### Biaxial strain in the (11-20) plane as a handle on the volume per atom of Al3B2As3P2 (R3m)

Here's the question: at which biaxial strain in the (11-20) plane does the volume per atom of Al3B2As3P2 (R3m) reach 18.4 Å³, to within 0.1 Å³? We answer it with PBE calculations in VASP. Before guessing, remember that the setting can only be -3, -2, -1 and 0 %, because those are the runs we are able to do.

Starting with 0 %, the result is 18.7 Å³. So far the result is too high. We know that stretching a crystal usually gives it more volume. That points us to -1 %, which comes out at 18.4 Å³. That is within the tolerance, so we stop.